**Finding a target formation energy among crystals of three elements**

We search 14 crystals of three elements for a formation energy of −1.999 eV/atom, within 0.070 eV/atom. Each candidate is calculated in turn with PBEsol in VASP.

The mean nearest-neighbour distance of each candidate is known from earlier calculations. The values are listed below.

| candidate | mean nearest-neighbour distance (Å) |
|---|---|
| Cu4I3Cl (Cm) | 2.445 |
| KAgO2 (P2_1/c) | 2.151 |
| Pd4TeSe7 (P3m1) | 2.529 |
| Ta6NiGe2 (P-62m) | 2.594 |
| NiAu2Sn (F-43m) | 2.778 |
| In2PO5 (P-1) | 1.772 |
| YPt2Si2 (I4/mmm) | 2.530 |
| Ni4P3S5 (R3) | 2.180 |
| ZrSi2O6 (C222) | 1.660 |
| Fe2SbO5 (I4_1/amd) | 1.958 |
| WAsO4 (I4_1/a) | 1.926 |
| ZnCd3Au4 (R-3m) | 2.872 |
| ErYAg6 (R-3m) | 2.938 |
| LaAl3Ag2 (P6/mmm) | 2.784 |

Earlier work on crystals of three elements shows a trend. A larger mean nearest-neighbour distance mostly comes with a higher formation energy. The next candidate is chosen with this in mind.

The first candidate is YPt2Si2. Its formation energy comes out at −1.089 eV/atom.

The value exceeds the target. A smaller mean nearest-neighbour distance is called for. KAgO2 has 2.151 Å and gives −0.678 eV/atom.

This result goes the wrong way. By the rule of thumb, KAgO2 should have come closer. Clearly the mean nearest-neighbour distance is not the only factor. The search continues. Since the result is too high, ZrSi2O6 comes next. Its mean nearest-neighbour distance of 1.660 Å is smaller. The calculation gives −2.990 eV/atom.

A straight line through the last two results puts the target at a mean nearest-neighbour distance of about 1.870 Å. Of the crystals left, WAsO4 comes nearest, with 1.926 Å. It gives −1.440 eV/atom.

A linear estimate from the last two results points to a mean nearest-neighbour distance near 1.830 Å. The closest remaining candidate is In2PO5 (1.772 Å). Its result is −1.955 eV/atom.

The crystal matches the target within the tolerance. The search ends.